This search looks for the biaxial strain in the (100) plane that gives Y6ScInN8 (P2/m) a volume per atom of 13.92 Å³, allowing 0.01 Å³. All runs are done in VASP 6.6.1 with r2SCAN. For this search, runs are limited to -1.5, -1, -0.5 and 0 %.

Run 1 is made at 0 %. Result: 14.01 Å³.
The current value is too high. Since stretching a crystal usually gives it more volume, the next run moves to −0.5 %, which gives 13.92 Å³.
This is within the tolerance of the target, and the search stops after two runs.